Finding the biaxial strain in the (11-20) plane that gives TaNbC (P-3m1) a chosen in-plane stress

The question is this. At what biaxial strain in the (11-20) plane does the in-plane stress of TaNbC (P-3m1) reach 3.93 GPa, within 0.70 GPa? We answer it with PBE calculations in VASP 6.6.1. Bear in mind that the runs are limited to -1.5, -0.75, +0.75 and +1.5 %.

A first calculation at +1.5 % gives 6.88 GPa. The current value is too high. It is known that more stretching needs more tensile stress. This points towards +0.75 %, which gives 3.50 GPa. That is close enough to 3.93 GPa. The search stops after two runs. To hit 3.93 GPa exactly, one would need about +0.845 %, by interpolation between the runs.